**Finding a crystal with a chosen density of states near the Fermi level among crystals that contain ruthenium**

Which of 11 crystals that contain ruthenium has a density of states near the Fermi level of 0.79 states/eV per atom, within 0.02 states/eV per atom? To find out, I calculated the density of states near the Fermi level for one candidate at a time. I used r2SCAN+rVV10 in the unnamed code. The structures used here come from an earlier relaxation with r2SCAN. The table below shows the known mean atomic mass of each candidate.

| candidate | mean atomic mass (u) |
|---|---|
| RuMoN (I-4m2) | 70 |
| SrRuO3 (Imma) | 47 |
| Al5Co4Ru (P4/mmm) | 47 |
| SrRuO3 (cubic perovskite) | 47 |
| Al5CoRu4 (P4/mmm) | 60 |
| Al5Ni2PtRu2 (P4/mmm) | 65 |
| TiAl6Ru3 (Amm2) | 51 |
| Al3NiCuRu (P4mm) | 51 |
| SrRuO3 (Cmcm) | 47 |
| SrRuO3 (I4/mcm) | 47 |
| TiRuO4 (Cmmm) | 35 |

Among crystals that contain ruthenium, a higher mean atomic mass mostly goes with a higher density of states near the Fermi level. This is known from earlier results. It helps us choose the next candidate.

First, SrRuO3 (cubic perovskite) is calculated. The result is 0.23 states/eV per atom.

This result is too low. So the next candidate should have a higher mean atomic mass. I chose RuMoN, with a mean atomic mass of 70 u. It gives 0.78 states/eV per atom.

The target of 0.79 states/eV per atom is met within the tolerance. The search over crystals took two runs.